Among 12 crystals of space group R3m, we look for one whose maximum zone-centre phonon frequency without LO shift lies within 20 cm⁻¹ of 500 cm⁻¹. The calculations use MACE at the MACE-MPA-0 level, one candidate at a time.

Each candidate's volume per atom has already been calculated. The values are summarised in the table below.

```
candidate  volume per atom (Å³)
GaAsO3                     13.3
Ga3InSb4                   31.4
AlBiSbAs                   25.9
AlGaIn5N7                  14.7
InBSbP                     22.3
AlAgSeS                    24.2
Al4SbAs2N                  21.3
Fe2SbAsO6                  14.1
In4CdAs4O                  27.1
Al2NiAg                    15.0
HfTaNb2C3                  12.9
Si2GeSnO8                  20.9
```

In earlier results for crystals of space group R3m, crystals whose volume per atom is larger mostly have a maximum zone-centre phonon frequency without LO shift that is lower. This trend steers the search.

We begin with In4CdAs4O, which gives 477 cm⁻¹. The result lies below the target. We therefore move to a smaller volume per atom and try AlBiSbAs (25.9 Å³), which gives 184 cm⁻¹. Against the rule of thumb, AlBiSbAs takes the value further from the target. Clearly the volume per atom is not all that matters, and the search goes on. As the value falls short of the target, a crystal with a smaller volume per atom is chosen next. This is Si2GeSnO8, at 20.9 Å³, and the result is 1145 cm⁻¹. From the last two results, a linear estimate places the target at about 24.3 Å³ in volume per atom. Among those left, AlAgSeS is nearest, with 24.2 Å³, and returns 496 cm⁻¹. The value is close enough to 500 cm⁻¹, so this is the crystal required.